# Mean nearest-neighbour distance of Co2NiCu2Ru3 (C222) as a function of shear strain between [010] and [100]

The question is this. At what shear strain between [010] and [100] does the mean nearest-neighbour distance of Co2NiCu2Ru3 (C222) reach 2.491 Å, within 0.002 Å? We answer it with PBEsol calculations in VASP. Bear in mind that the runs are limited to 0, +2.25, +4.5 and +6.75 %.

Run one, at 0 %, returns 2.521 Å. Starting at an extreme setting gave a value that was too high. Only one direction is now open. The next run uses +4.5 % and returns 2.490 Å.

That is close enough to 2.491 Å. The search stops after two runs. If the runs are interpolated, exactly 2.491 Å falls at about +4.35 %.